The question is which of 14 crystals that contain cobalt has a formation energy of −0.493 eV/atom, within 0.030 eV/atom. I calculate the formation energy with PBE in VASP, one candidate at a time. The candidates and their mean nearest-neighbour distances, taken from earlier calculations, are listed below.

```
candidate     structure  mean nearest-neighbour distance (Å)
Li2FeCoP2         P-4m2                               2.3397
Cd3CoCu3Ag         P4mm                               2.6818
Co3AgW2            R-3m                               2.5386
Al3In3Co2Cu2         Pm                               2.5120
Fe2Co2Pt3          I4mm                               2.5669
Li2FeCoAs2        P-4m2                               2.4521
CoRhBiAs           P3m1                               2.5340
TiAl2Co2W          Imm2                               2.5092
CoPdSiGe             Pm                               2.3710
TiNb2Co9           Cmmm                               2.5407
Zr2Co3Ni           R-3m                               2.5812
Co2PBr              R3m                               2.2136
TiTaCo             P3m1                               2.6120
Li2NbCo3O8         R-3m                               1.9307
```

My choice follows a trend from earlier results for crystals that contain cobalt: a larger mean nearest-neighbour distance mostly means a higher formation energy.

Starting with TiNb2Co9, I obtain a formation energy of −0.199 eV/atom. That is too high, so the next candidate should have a smaller mean nearest-neighbour distance. I chose Li2FeCoAs2, whose mean nearest-neighbour distance is 2.4521 Å. It gives −0.501 eV/atom. That is within tolerance of the target, so this is the crystal the search was for.